Finding which of the 14 crystals of four elements has a minimum direct gap of 1.499 eV, within 0.090 eV, meant calculating the candidates one after the other, which I did with r2SCAN in VASP.

For each candidate, the formation energy is known from earlier calculations. Here they are:

| candidate | structure | formation energy (eV/atom) |
|---|---|---|
| TiSi2GeO8 | Pm | -2.721 |
| ZrHfPb2O6 | Fm-3m | -2.769 |
| KHf2BiO6 | I-42m | -2.928 |
| KAlSiO4 | P31c | -3.068 |
| CsPbBrCl2 | P4/mmm | -1.697 |
| GaInCu2O4 | P-3m1 | -1.390 |
| LiTi2BiO6 | R3 | -2.686 |
| CuAgSb2S4 | Pmn2_1 | -0.285 |
| Zn4CdTe4Se | R3m | -0.584 |
| ZnAl2SnN4 | Pm | -0.824 |
| AlGaAsP | I2_12_12_1 | -0.583 |
| AlGa2Ag3O6 | C2/m | -1.708 |
| Zr2BiAs3S12 | Pm | -0.529 |
| Cd2SiH2O5 | Imm2 | -1.716 |

For crystals of four elements, earlier results show the formation energy and minimum direct gap mostly move in opposite directions: where the formation energy is higher, the minimum direct gap is mostly smaller. That guided the choice. For LiTi2BiO6, the first one I calculated, the result was 3.204 eV. Since the result was above the target, I moved to GaInCu2O4, with a higher formation energy of -1.390 eV/atom, and got 1.467 eV. This is therefore the crystal the search was meant to find, reached after two runs.